Starting from 10 crystals with the cubic perovskite structure, candidates were calculated one by one with PBE in GPAW 26.7.0 to find one with a bulk modulus of 152.01 GPa, within 6.00 GPa.

The formation energy of each candidate was known from earlier calculations and is listed below.

```
candidate,formation energy (eV/atom)
BaIrO3,-1.4571
CsPbCl3,-1.5678
RbSnBr3,-1.2796
CsPbI3,-1.1413
YAlO3,-3.1494
CsPbF3,-2.5030
PbTiO3,-2.2538
KCuH3,0.0478
RbHgBr3,-1.0619
CsPbBr3,-1.3965
```

For crystals with the cubic perovskite structure, earlier results indicated that the bulk modulus is mostly lower where the formation energy is higher. This was used to pick candidates.

CsPbI3 was taken as the first candidate. Its bulk modulus was 14.87 GPa. This was too low, so a crystal with a lower formation energy came next: YAlO3, with a formation energy of -3.1494 eV/atom. It gave 205.04 GPa. A linear estimate from the last two results placed the target near a formation energy of -2.5894 eV/atom. The closest remaining candidate was CsPbF3, at -2.5030 eV/atom, which gave 38.96 GPa. No crystal was found. Over three runs, the computed values, together with the search rule, narrowed the expected formation energy to the range from -3.1494 eV/atom to -2.5030 eV/atom. No untried candidate lay in this range. The closest computed value was 205.04 GPa, for YAlO3.